We want the biaxial strain in the (0001) plane that brings the volume per atom of CuAgBr2 (P3m1) to 27.413 Å³, give or take 0.020 Å³. Calculations with PBE, run in VASP, are used to find it. We can run at 0, +0.5, +1 and +1.5 % and at no other settings.

At +0.5 % the calculation returns 27.116 Å³.

Current result too low. Physically, stretching a crystal usually gives it more volume. That points towards +1 %, which returns 27.259 Å³.

By a linear estimate the target sits at about +1.54 %, so the next run is at the nearest available setting, +1.5 %. Result: 27.401 Å³.

That is near enough to 27.413 Å³. Search finished after three runs.

All runs so far, in the order they were made:

<table>
<tr><th>strain (%)</th><th>volume per atom (Å³)</th></tr>
<tr><td>0.5</td><td>27.116</td></tr>
<tr><td>1</td><td>27.259</td></tr>
<tr><td>1.5</td><td>27.401</td></tr>
</table>